The task is to find which of 12 crystals of space group P2/m has a longitudinal speed of sound of 4.89 km/s, within 0.20 km/s. The longitudinal speed of sound is calculated for one candidate at a time with PET-OMAD-S in UPET 0.3.1.

The table below gives the mean atomic mass for each candidate.

\begin{tabular}{lr}
\hline
candidate & mean atomic mass (u) \\
\hline
Sc2AlGaN4 & 30.33 \\
Cu3PtSn4 & 107.57 \\
CuAu3Sn2Sb2 & 141.92 \\
Ag3AuSn4 & 124.43 \\
LaSc2AlN4 & 38.98 \\
Al6Cu2Ag & 44.09 \\
Ti4Sb2AsP & 67.61 \\
TiMo7 & 89.94 \\
Li2YSbTe4 & 91.87 \\
Y4Sb2AsP & 88.13 \\
Au3PtSn4 & 157.60 \\
Ag3PtSn4 & 124.19 \\
\hline
\end{tabular}

In earlier results for crystals of space group P2/m, mean atomic mass and longitudinal speed of sound mostly change in opposite directions. Candidates are chosen accordingly.

1. Starting with Li2YSbTe4, the result is 3.44 km/s.
2. Too low. Moving to a lower mean atomic mass, the next run is Ti4Sb2AsP (mean atomic mass 67.61 u), with a result of 5.36 km/s.
3. A linear estimate from the last two results gives a mean atomic mass of roughly 73.55 u. The closest remaining candidate is Y4Sb2AsP (88.13 u), with a result of 4.76 km/s.

This crystal is the one sought, and the search ends.